Finding the pressure that gives ZnS (wurtzite) a set band gap

Search over pressure for ZnS (wurtzite): the band gap should come to 2.7 eV within 0.1 eV. Calculations: LDA, GPAW. Only the settings 0, 2.5, 5 and 10 GPa are open for runs.

At 0 GPa the calculation gives 2.2 eV. The first run used a setting at one end of the available range, and its value came out too low. Only settings on one side remain, so the next run uses 2.5 GPa. It gives 2.4 eV.

A straight line through the last two runs reaches the target at about 6.3 GPa. Nearest available setting: 5 GPa, giving 2.5 eV. The last two points put the target near 10.0 GPa on a straight line. Run at 10 GPa, the nearest available, gives 2.7 eV. That lies close enough to the target of 2.7 eV, and the search stops here after four runs.